Selecting from sheets that contain indium by minimum direct gap

The task is to find, among 12 sheets that contain indium, a crystal whose minimum direct gap is 1.77 eV to within 0.04 eV. Candidates are computed one by one with r2SCAN+D3(BJ) in the unnamed code. The mean nearest-neighbour distance of each candidate is known from earlier calculations and is listed below.

```
candidate                          form  mean nearest-neighbour distance (Å)
Ga3InSe4                       2 layers                               2.4731
GaIn2Se3                       2 layers                               2.5121
GaInTe2                    single layer                               2.6838
Ga4In2SeS5                 single layer                               2.3898
InTe         parallel, Te over a hollow                               2.8136
GaIn5Se6                       2 layers                               2.5929
GaInSe2                        3 layers                               2.5125
In4TeSeS2                      3 layers                               2.5823
InSbS                          4 layers                               2.6243
AlIn3Se4                   single layer                               2.5340
ScInTeSe2                  single layer                               2.7553
Ga3In3TeSe5                single layer                               2.5221
```

Earlier results for sheets that contain indium show that those with a larger mean nearest-neighbour distance mostly have a smaller minimum direct gap. This guides the choice of the next candidate.

1. Our first choice is InTe. Its minimum direct gap is 1.46 eV.
2. Too low. The next candidate, GaInTe2, has a smaller mean nearest-neighbour distance (2.6838 Å) and gives 1.79 eV.

So this crystal is the answer, matching 1.77 eV closely enough.